The question here is which thickness of a film with (11-20) faces gives AlAs (wurtzite) a mean nearest-neighbour distance of 2.4562 Å, within 0.0020 Å, and we settled it with PBE calculations in GPAW. The available runs are restricted to 4, 8.1, 12.1 and 16.2 Å, and intermediate settings were not computed.

Starting at 8.1 Å, we obtain 2.4472 Å. That falls short of the target. To learn which way to move, we ran a second calculation at 4 Å, with a result of 2.4216 Å. The value moved away from the target, and the next run was therefore at 12.1 Å, on the opposite side. It gives 2.4566 Å. The result falls within the tolerance, so no further runs are needed. In total the search took three runs.

All of these runs are collected in the following table in the order in which they were carried out.

```
thickness (Å),mean nearest-neighbour distance (Å)
8.1,2.4472
4,2.4216
12.1,2.4566
```